## Selection by mean nearest-neighbour distance from crystals that contain strontium

This section searches 13 crystals that contain strontium for a mean nearest-neighbour distance of 2.81 Å ± 0.04 Å. Calculations use r2SCAN in the unnamed code, one candidate at a time. Mean atomic mass of the candidates, known in advance:

| candidate | mean atomic mass (u) |
|---|---|
| SrCaS2 (P4/mmm) | 48.0 |
| Sr2NbSbO6 (Pmm2) | 48.6 |
| Sr2ZnAsP (Cmc2_1) | 69.3 |
| SrNiCuAs2 (I-4m2) | 71.9 |
| BaSrNi6O8 (Immm) | 44.1 |
| SrCaTi2O6 (R3) | 31.9 |
| SrTi2PbO6 (Pmm2) | 48.7 |
| SrCaTi2O6 (P4/mmm) | 31.9 |
| SrPdGe3 (I4mm) | 82.4 |
| SrGa2Ag3 (P6/mmm) | 91.8 |
| Sr3ZrRuO7 (I4mm) | 47.3 |
| SrTaNiAs2 (I-4m2) | 95.4 |
| SrIn2 (P6_3/mmc) | 105.8 |

Among crystals that contain strontium, a higher mean atomic mass has mostly gone with a larger mean nearest-neighbour distance in earlier results, and the search uses this. The search starts with SrPdGe3, which gives 2.68 Å. Since the value is below the target, SrGa2Ag3 is chosen for its higher mean atomic mass (91.8 u). Result: 2.83 Å. The crystal sought has been found, after two runs.